## Selecting one of the crystals that contain silicon by its volume per atom

This search goes through 12 crystals that contain silicon to find a volume per atom of 14.3 Å³ within 0.3 Å³. The calculations use PET-OMAD-S in UPET, one candidate at a time.

The candidates and their known mean atomic masses are listed below.

```
candidate   structure  mean atomic mass (u)
ZrHf2TiSi4       Pmm2                 76.05
Si7Ge4PbC4       P3m1                 46.40
Ni4Si3Ge           R3                 48.96
V2SiC            R-3m                 35.49
LaZn3Si2       P6/mmm                 65.20
Y2Si2O7        P2_1/c                 31.45
BaZn2Si2       I4/mmm                 64.85
TiNb2Si6         C222                 44.69
Si3SnO8          Immm                 27.58
PdPtSiGe           Pm                100.55
MoSiC2          P-4m2                 37.01
ZrNiSi           Pnma                 59.33
```

We rely on a trend found in earlier results for crystals that contain silicon. A higher mean atomic mass there mostly comes with a larger volume per atom. This trend informs which candidate to try.

The search starts with MoSiC2, which gives 11.5 Å³. Too low a result calls for a higher mean atomic mass. The candidate Ni4Si3Ge, at 48.96 u, gives 11.5 Å³. This result is too low, so the next candidate should have a higher mean atomic mass. It is LaZn3Si2, with a mean atomic mass of 65.20 u, and gives 17.5 Å³. A straight line through the last two results puts the target at a mean atomic mass of about 56.54 u. Of the remaining candidates, ZrNiSi comes nearest, with 59.33 u. It gives 14.6 Å³. This value is within the tolerance. The search ends with this crystal, after four runs.